At which biaxial strain in the (001) plane does In2AsP (P-4m2) reach a volume per atom of 26.475 Å³, within 0.060 Å³? This is determined by calculations with PET-OMAD-S in UPET 0.3.1. No runs are provided outside the set -2.4, -1.2, 0, +1.2 and +2.4 %.

The search starts at +1.2 %, which gives 27.049 Å³. -1.2 % is chosen next. The value so far is too high, and stretching a crystal usually gives it more volume. The run with -1.2 % gives 26.489 Å³. This value meets the target within the tolerance, and the search is finished after two runs.